For BaCaTi2O6 (Pmm2), the biaxial strain in the (100) plane that gives a volume per atom of 12.31 Å³, within 0.04 Å³, is sought here with MACE-MPA-0 in MACE 0.3.16. The accessible settings are limited to -2.4, -1.2, 0, +1.2 and +2.4 %, and no intermediate values can be run.

At 0 %, the first run gives 12.69 Å³. Physically, stretching a crystal usually gives it more volume. The value so far being too high, the next run uses -2.4 % and produces 12.29 Å³.

This meets the target of 12.31 Å³ within the tolerance, and no further runs are needed after two runs. An interpolation between the runs places exactly 12.31 Å³ at about -2.28 %.